Among 10 crystals of the CdI2 type, one with a Fermi velocity of 3.307 ×10⁵ m/s, within 0.200 ×10⁵ m/s, was sought. Candidates were calculated one after another with MS2, using GPAW. The geometries used here came from an earlier relaxation with PBEsol. The following table gives the known mean atomic mass of each candidate.

| candidate | mean atomic mass (u) |
|---|---|
| Ti2S | 43 |
| TaMo2 | 124 |
| Ti2N | 37 |
| NbMo2 | 95 |
| MnCo2 | 58 |
| Ti2Se | 58 |
| NiTe2 | 105 |
| Co2Ir | 103 |
| Ti2O | 37 |
| WMo2 | 125 |

Earlier results for crystals of the CdI2 type showed that those with a higher mean atomic mass mostly had a higher Fermi velocity, and this guided the choice of candidates. The calculation for Ti2S, the starting candidate, gave 2.363 ×10⁵ m/s. A candidate with a higher mean atomic mass was needed because the result was too low. MnCo2, with 58 u, gave 3.288 ×10⁵ m/s. The crystal therefore met the requirement, and the search stopped here.